### Finding the strain along [1-100] under uniaxial stress that gives Al2InP3 (P3m1) a chosen volume per atom

The task is to find the strain along [1-100] under uniaxial stress at which Al2InP3 (P3m1) has a volume per atom of 21.740 Å³. A result within 0.020 Å³ counts. We use LDA in SIESTA. Keep in mind that we cannot pick any setting we like. Runs exist for -1, 0, +1 and +2 % and nothing else.

We start at −1 %. The result is 21.696 Å³.

So far the value is too low. Since stretching a crystal usually gives it more volume, the search moves to 0 %. That run gives 21.798 Å³. None of the settings gives a result within the tolerance. The target of 21.740 Å³ is bracketed by the neighbours −1 % and 0 %. Of these, −1 % comes closest, with 21.696 Å³. If we join the two results by a straight line, the target sits at about −0.6 %.